**Search over biaxial strain in the (001) plane for the mean nearest-neighbour distance of NbAlPb2O6 (Pmm2)**

The aim was a mean nearest-neighbour distance of 2.0184 Å for NbAlPb2O6 (Pmm2), with a tolerance of 0.0020 Å, reached by varying the biaxial strain in the (001) plane. All runs were done in VASP at the LDA level. Runs were available for -1.5, -0.75, 0, +0.75 and +1.5 %, and only for these.

The run at 0 % came first and yielded 2.0298 Å. −1.5 % was run next and gave 2.0089 Å. It lay on the side indicated by physics, since stretching a crystal usually moves its atoms apart and the value so far had been too high.

From the last two runs, a linear estimate placed the target near −0.82 %. Since −0.75 % was the closest available setting, it was used, giving 2.0192 Å. The result lay within the tolerance of the target, so no further runs were made.

Every run mentioned above appears in the table that follows, ordered as it was carried out.

```
strain (%)  mean nearest-neighbour distance (Å)
0                                        2.0298
−1.5                                     2.0089
−0.75                                    2.0192
```